Tuning the band gap of CdSn5S6 (Pm) by biaxial strain in the (010) plane

The workflow varies the biaxial strain in the (010) plane for CdSn5S6 (Pm). It stops when the calculated band gap is within 0.01 eV of 0.61 eV. All runs use optB88-vdW in VASP. The structures used here come from a prior relaxation with r2SCAN+rVV10. The available settings are limited to -1.5, -0.75, 0, +0.75 and +1.5 %.

The starting setting is -0.75 %. The calculated value there is 0.64 eV. Since the value is too high, the setting has to change. Which way to change it is unknown after one run. The run at +0.75 % gives 0.59 eV. A straight line through the last two runs reaches the target at about +0.15 %. The nearest available setting is 0 %. The run at 0 % gives 0.61 eV. The result is close enough to the target. The search finishes after three runs.